Which biaxial strain in the (0001) plane gives TaWSe2S2 (P3m1) an in-plane stress of -5.710 GPa, within 0.900 GPa, is determined here by calculations with PBE+D3(BJ) in GPAW 26.7.0. Runs could be performed at -3, -1.5, +1.5 and +3 % and at no other settings.

The first run, at +1.5 %, gives 3.554 GPa.

Here the value was too high, and more stretching needs more tensile stress. The next setting chosen on that basis was -3 %, giving -8.316 GPa.

The last two runs, joined by a straight line, point to about -2.0 %. The closest available setting, -1.5 %, gives -3.955 GPa.

In the end, none of the available settings is suitable. The target of -5.710 GPa sits between the results of -3 % and -1.5 %, neither of which is close enough. The best available is -1.5 %, at -3.955 GPa, while linear interpolation points to about -2.1 %.